Which of 9 crystals of four elements has a formation energy of -1.3890 eV/atom, within 0.1000 eV/atom? We calculate the formation energy with r2SCAN in VASP, one candidate at a time. The following table gives, for every candidate, the mean nearest-neighbour distance known from earlier calculations.

```json
[
  {"candidate": "Cd3BiSbAs2", "structure": "P-6m2", "mean nearest-neighbour distance (Å)": 2.7106},
  {"candidate": "Ba2CuWO6", "structure": "I4/mmm", "mean nearest-neighbour distance (Å)": 2.1076},
  {"candidate": "SnSbPS6", "structure": "R3", "mean nearest-neighbour distance (Å)": 2.3399},
  {"candidate": "ZrRu3Si2Ge2", "structure": "Pm", "mean nearest-neighbour distance (Å)": 2.4628},
  {"candidate": "Nb2CrCN2", "structure": "Imm2", "mean nearest-neighbour distance (Å)": 2.1470},
  {"candidate": "CaLa2TiO6", "structure": "R-3", "mean nearest-neighbour distance (Å)": 2.0808},
  {"candidate": "ZnCd2Br4F2", "structure": "P4/mmm", "mean nearest-neighbour distance (Å)": 2.3508},
  {"candidate": "InTlCu2Se4", "structure": "I-4", "mean nearest-neighbour distance (Å)": 2.4790},
  {"candidate": "LuScSi2O7", "structure": "C2/c", "mean nearest-neighbour distance (Å)": 1.7208}
]
```

For crystals of four elements, previous results indicate that mean nearest-neighbour distance and formation energy mostly rise together, so that a larger mean nearest-neighbour distance points to a higher formation energy. This serves as a guide in the search.

For InTlCu2Se4, our first candidate, the calculation yields -0.4322 eV/atom. The value lies above the target. We therefore choose ZnCd2Br4F2, with a smaller mean nearest-neighbour distance of 2.3508 Å, and obtain -1.4495 eV/atom. This crystal matches the target -1.3890 eV/atom and ends the search after two runs.